The target is a minimum optical phonon frequency of 103.0 cm⁻¹ for ReMoS4 (single layer), with a tolerance of 0.5 cm⁻¹. The biaxial strain in its plane is varied, and each setting is calculated with PET-OMAD-S in UPET 0.3.1. Only the values 0, +1, +2 and +3 % can be sampled in the calculations.

The search begins at 0 %, which gives 106.9 cm⁻¹.

Run one used the outermost setting, and the value came out too high. The remaining settings are all on one side. The search moved to +1 %. This run gave 103.3 cm⁻¹.

The result is within the tolerance, so the search stops. In total we made two runs.